The task is to find the share of Sn replaced by Ge at which Si5Sn3 (Pm) has a density of 3.89 g/cm³, within 0.03 g/cm³. Calculations with MACE-MPA-0, run in MACE 0.3.16, provide the answer. The available runs cover 0, 33.3, 66.7 and 100 % and nothing in between.

The first run, at 100 %, gives 3.48 g/cm³. The search began at one boundary of the settings, where the value proved too low. Moving to the only side left, it tries 33.3 % and finds 3.89 g/cm³. This result falls inside the tolerance, and the search stops here.